### Screening crystals that contain antimony by minimum direct gap

There are 11 crystals that contain antimony to choose from. We want one with a minimum direct gap of 0.36 eV, give or take 0.03 eV. We calculate one candidate at a time with RPBE in GPAW. Before these calculations, the structures had been relaxed with a different method, PBEsol.

The mean atomic mass of each candidate is already known. It is listed below.

| candidate | mean atomic mass (u) |
|---|---|
| Al2GaSb3 (Cc) | 81 |
| SrMnSbF (P4/nmm) | 71 |
| SbAsTe2S (Cm) | 97 |
| Sr2GaSbO6 (Fm-3m) | 46 |
| InAlSb2 (P3m1) | 96 |
| Al6Sb5As (Pm) | 70 |
| AuW2SbO8 (P2) | 68 |
| BiSbTe2S (Cm) | 124 |
| LiSbS2 (R-3m) | 48 |
| RuSbS (P2_1/c) | 85 |
| Al3Sb5As4P4 (P1) | 70 |

Earlier results for crystals that contain antimony show a trend. Those with a higher mean atomic mass mostly have a smaller minimum direct gap. I used this to choose the next candidate.

1. First we calculate InAlSb2. It gives 0.57 eV.
2. The result is above the target. The next candidate should have a higher mean atomic mass. We choose SbAsTe2S, at 97 u. It gives 0.42 eV.
3. The value is too high, so the next crystal needs a higher mean atomic mass. We try BiSbTe2S (124 u) and get 0.36 eV.

This result is within the tolerance, so the search is over. This is the crystal we wanted.